The question here is what pressure brings the volume per atom of AlRuSb2O6 (C2/m) to 12.02 Å³, within 0.05 Å³. Runs with PET-OMat-S in UPET are used to find it. The data set contains runs for 0, 3, 6 and 12 GPa, and for no other settings.

Starting at 0 GPa, the calculation gives 12.16 Å³. Because pressure lowers the volume per atom, a value that is too high tells us which side to search next. The next setting is 3 GPa, with a result of 11.89 Å³. No setting meets the tolerance. The target of 12.02 Å³ lies between the results for 0 GPa and 3 GPa, which are neighbouring settings, but neither result is close enough. The closest is 3 GPa, with 11.89 Å³. A straight line between the two results reaches 12.02 Å³ at about 1.6 GPa.